### Screening densities of crystals that contain selenium

The aim is a density of 4.7 g/cm³, within 0.1 g/cm³, among 9 crystals that contain selenium. Each candidate gets its own PBE calculation in VASP.

Candidates and their known mean atomic mass:

| candidate | mean atomic mass (u) |
|---|---|
| ZnSe (rock salt) | 72.18 |
| Mg2CdSe3 (P-1) | 66.32 |
| TiSe (CsCl type) | 63.42 |
| HfTeSe5 (P6/mmm) | 100.14 |
| Sn3Se2S (P1) | 91.02 |
| MgSe (wurtzite) | 51.64 |
| Be3CdSe4 (Pmn2_1) | 56.92 |
| ZnSe7 (P-6m2) | 77.27 |
| W2Se (antifluorite) | 148.88 |

Earlier results for crystals that contain selenium show that those with a higher mean atomic mass mostly have a higher density. This guides the choice among the candidates.

The search starts with TiSe, whose density comes out at 6.4 g/cm³.

Too high. Next is MgSe, which has a lower mean atomic mass (51.64 u), giving 3.2 g/cm³.

The two most recent results, joined by a straight line, point to a mean atomic mass of roughly 57.16 u. Be3CdSe4, with 56.92 u, is the nearest remaining candidate, and its calculation gave 4.7 g/cm³.

Close enough to 4.7 g/cm³. This crystal is the one, found after three runs.